Using r2SCAN in the unnamed plane-wave code, I looked for the biaxial strain in the (001) plane at which the mean nearest-neighbour distance of ZrRu (CsCl type) equals 2.867 Å to within 0.004 Å. Only the following settings could be computed: -3, -1.5, 0, +1.5 and +3 %.

At 0 %, the result is 2.823 Å. So far the value was too low. It is well established that stretching a crystal usually moves its atoms apart, so the next setting to try was +3 %, and it gave 2.864 Å. That is close enough to the target of 2.867 Å, so the search ends after two runs.